Which of 10 crystals of space group I-4 that contain oxygen has a density of 5.36 g/cm³, within 0.10 g/cm³? The density is calculated for one candidate at a time with CHGNet 0.3.0 in the chgnet package.

The table lists the known mean atomic mass of every candidate.

```
candidate	mean atomic mass (u)
InAgMo2O8	45.2
Zr2NbAlO8	35.9
BeTeO4	33.4
SrCaScVO6	32.0
Lu2VBiO8	61.5
SiO2	20.0
SiGeO4	27.5
BAsO4	25.0
Gd2MoSiO8	47.2
Zr2SiGeO8	34.3
```

In earlier results on crystals of space group I-4 that contain oxygen, the density was mostly higher for those with a higher mean atomic mass. This trend guides the choice.

For InAgMo2O8, the first candidate, the calculated density is 5.75 g/cm³.

Since the value exceeds the target, we pick Zr2NbAlO8, with a lower mean atomic mass of 35.9 u. Its result is 5.37 g/cm³.

With this result, the crystal fits the target of 5.36 g/cm³, and no further candidates are needed. The search took two runs.